Screening crystals of space group P-4m2 for a specified density of states near the Fermi level

Which of 11 crystals of space group P-4m2 has a density of states near the Fermi level of 0.520 states/eV per atom, within 0.020 states/eV per atom? We calculate the density of states near the Fermi level with SCAN in VASP, one candidate at a time.

Previous calculations provide the volume per atom of all candidates, and the following table summarizes them.

```
candidate  volume per atom (Å³)
BSbN2                      10.4
Zr2PdSb3                   22.1
InAuP2                     22.1
InAuSb2                    31.2
MoSiC2                     11.7
Sb2AsN                     24.3
TiWC2                      12.8
Al2AsN                     15.5
PbC3                       12.0
WGeC2                      12.8
VWC2                       12.0
```

The choice of the next candidate follows a trend seen in earlier results for crystals of space group P-4m2: a larger volume per atom mostly comes with a lower density of states near the Fermi level.

1. For WGeC2, our first candidate, the calculation yields 0.455 states/eV per atom.
2. We are below the target and move to BSbN2, whose volume per atom of 10.4 Å³ is smaller. This gives 0.523 states/eV per atom.

With this crystal the search reaches its goal. It takes two runs in all.